Matching a target bulk modulus within crystals of space group Pm-3m

The question is which of 13 crystals of space group Pm-3m has a bulk modulus of 46.84 GPa, within 8.00 GPa. The bulk modulus is calculated with PBE in VASP, one candidate at a time.

Known values of the volume per atom from earlier calculations are listed for all candidates.

| candidate | volume per atom (Å³) |
|---|---|
| Fe4C | 10.7 |
| Na4BrF3 | 17.7 |
| LiCo3C | 10.3 |
| Ca3GeN | 22.4 |
| Ca4S3O | 21.3 |
| CsK3Cl4 | 36.2 |
| Nb3AlN4 | 10.5 |
| Sn | 29.5 |
| Zr4C3N | 12.8 |
| Ca3PI3 | 34.1 |
| BaCd3Te4 | 33.9 |
| La4AsN3 | 21.8 |
| Ca3AsN | 21.7 |

The choice of candidates relies on earlier results for crystals of space group Pm-3m. There, the bulk modulus mostly falls as the volume per atom rises. Those with a larger volume per atom mostly have a lower bulk modulus.

Ca3AsN is calculated first. It gives 60.73 GPa.

Since the value is too high, Ca3GeN follows. Its volume per atom of 22.4 Å³ is larger. The calculation gives 55.59 GPa.

The value lies above the target. So the next candidate should have a larger volume per atom. Sn is chosen, at 29.5 Å³. Its result is 46.69 GPa.

The condition is fulfilled by this crystal. No further candidates are examined.